Our goal is a crystal with a volume per atom of 26.96 Å³, allowing 0.50 Å³ either way. There are 12 crystals of space group R-3m to choose from, and each calculation, done with PBE in Quantum ESPRESSO 7.5, covers one of them. The candidates and their known mean atomic mass are as follows.

| candidate | mean atomic mass (u) |
|---|---|
| HgPbSe2 | 141.4 |
| Li3Ni3RuO8 | 28.4 |
| NaCoO2 | 28.5 |
| Sc7InN8 | 33.8 |
| KCrS2 | 38.8 |
| ZrTiN2 | 41.8 |
| AlAg | 67.4 |
| In2TeO | 93.3 |
| LiScF4 | 21.3 |
| TiAl2Rh | 51.2 |
| NbW | 138.4 |
| TiTaC2 | 63.2 |

To choose the next candidate, we use a trend from earlier results for crystals of space group R-3m: where the mean atomic mass is higher, the volume per atom is mostly larger too.

1. Starting with NbW, we get 17.53 Å³.
2. This is too low, so a crystal with a higher mean atomic mass is chosen next: HgPbSe2, with a mean atomic mass of 141.4 u. It gives 27.02 Å³.

This crystal fits the target, and the search is done.